We look for the pressure that brings the density of CoNiRu2Si8 (R3m) to 5.60 g/cm³. A deviation of 0.02 g/cm³ is allowed. The method is PBE, in VASP. We can run the calculation at 0, 4, 8 and 12 GPa only.

We begin at 0 GPa and get 5.35 g/cm³. The current value is too low. Physics tells us that pressure raises the density. This points to 4 GPa, which gives 5.47 g/cm³.

Draw a straight line through the last two results. It meets the target near 8.3 GPa. So the next run is at 8 GPa, which gives 5.59 g/cm³. This is within the tolerance of the target value. We stop here after three runs.